Searching crystals of space group Pnma for a target minimum optical phonon frequency

Which of 12 crystals of space group Pnma reaches a minimum optical phonon frequency of 16.8 cm⁻¹ within 4.0 cm⁻¹? I address this with PBEsol calculations in VASP 6.6.1, one candidate after another. From earlier calculations, I have the following values of volume per atom for the candidates.

```
candidate  volume per atom (Å³)
Mg2Ge                    19.869
LiMgP                    17.868
ZrMoSi                   16.527
CaLiN                    13.961
PbCl2                    25.547
ScPdSi                   16.123
Li2HIO                   18.657
MgCuP                    14.466
PbF2                     15.707
BaCl2                    28.215
NaSbO3                   11.477
PbBr2                    29.797
```

Earlier results for crystals of space group Pnma show that those with a larger volume per atom mostly have a lower minimum optical phonon frequency. I use this trend to guide the choice of the next candidate.

For the first candidate, PbCl2, the calculation gives 26.4 cm⁻¹.

Too high. A crystal with a larger volume per atom comes next, namely BaCl2 at 28.215 Å³, which gives 32.4 cm⁻¹.

The result for BaCl2 moved away from the target, against the rule of thumb, so the volume per atom is not all that matters. Since the value is too high, the next candidate should have a larger volume per atom. I take PbBr2 (29.797 Å³), which yields 16.2 cm⁻¹.

This crystal is the one sought, as its value is close enough to 16.8 cm⁻¹ to meet the tolerance.